The question for H2C6S2I2O (P-1) is at which pressure its volume per atom reaches 15.339 Å³, within 0.200 Å³. We are answering it with rVV10 calculations in the unnamed code. Runs are only possible at 0, 2, 4 and 8 GPa.

At 0 GPa, the starting point, the result is 16.720 Å³. Our current value is too high, and pressure lowers the volume per atom. That tells us which side to search, so the next setting was 4 GPa, giving 14.439 Å³. Drawing a straight line through the last two results puts the target near 2.4 GPa. We ran the closest available setting, 2 GPa, and got 15.279 Å³. We are now within the tolerance of the target, so no further runs are needed. In total the search took three runs.